Selection of films that contain niobium by density of states near the Fermi level

Which of 9 films that contain niobium has a density of states near the Fermi level of 0.67 states/eV per atom, within 0.02 states/eV per atom? The density of states near the Fermi level is calculated for one candidate at a time with PBE in VASP. The table lists the mean nearest-neighbour distance of each candidate as obtained in earlier calculations.

| candidate | crystal structure | film | mean nearest-neighbour distance (Å) |
|---|---|---|---|
| NbMoAs4(100) | C2/m | 4.2 Å | 2.637 |
| Nb3W(110) | Fm-3m | 6.9 Å | 2.784 |
| NbMo2(0001) | CdI2 type | 8.4 Å | 2.615 |
| TaNbW2(001) | C2/c | 6.9 Å | 2.739 |
| TiNbSi2(010) | Immm | 6.8 Å | 2.588 |
| NbVP2(010) | Imm2 | 8.2 Å | 2.412 |
| NbRu3(111) | Cu3Au type | 9.0 Å | 2.630 |
| NbNiSi(110) | half-Heusler | 6.0 Å | 2.397 |
| TiNbO4(100) | Cmmm | 13.4 Å | 1.920 |

Among films that contain niobium, a larger mean nearest-neighbour distance has mostly gone with a higher density of states near the Fermi level in earlier results. The choice of candidates follows this rule.

Calculation begins with NbRu3(111), whose density of states near the Fermi level is 1.06 states/eV per atom. To lower the result, TiNbO4(100), with a smaller mean nearest-neighbour distance of 1.920 Å, is calculated next: 0.50 states/eV per atom. To raise the result, NbNiSi(110), with a larger mean nearest-neighbour distance of 2.397 Å, is calculated next: 0.59 states/eV per atom. Since the value is too low, NbVP2(010) follows, with its larger mean nearest-neighbour distance of 2.412 Å. The result is 0.82 states/eV per atom. No untried candidate has a mean nearest-neighbour distance between 2.397 Å and 2.412 Å, the interval in which the sought crystal is expected to lie according to the results so far and the rule guiding the search. The search therefore closed with NbNiSi(110) as the closest case, at 0.59 states/eV per atom.